The target is a maximum zone-centre phonon frequency without LO shift of 556.3 cm⁻¹, with a tolerance of 20.0 cm⁻¹. We compute candidates from 11 crystals with the spinel structure one after the other, using PET-OMat-S in UPET 0.3.1. For each candidate, the volume per atom is known from earlier calculations. The table lists these values.

\begin{tabular}{lr}
\hline
candidate & volume per atom (Å³) \\
\hline
AlRu2O4 & 10.743 \\
Sc2NiSe4 & 23.247 \\
ZnFe2Se4 & 19.154 \\
Al2NiO4 & 9.735 \\
La2MgS4 & 28.295 \\
K2WO4 & 18.664 \\
TiNi2O4 & 10.635 \\
MnGa2O4 & 11.320 \\
ZrFe2O4 & 12.553 \\
Cr2NiSe4 & 19.492 \\
MgIn2O4 & 13.262 \\
\hline
\end{tabular}

Among crystals with the spinel structure, a larger volume per atom has mostly gone together with a lower maximum zone-centre phonon frequency without LO shift in earlier results, and the search makes use of this.

We begin with TiNi2O4 and find 740.8 cm⁻¹.

This is too high, so we take a crystal with a larger volume per atom next: MgIn2O4, whose volume per atom is 13.262 Å³. It gives 561.3 cm⁻¹.

That is within the tolerance, so the search has found its crystal.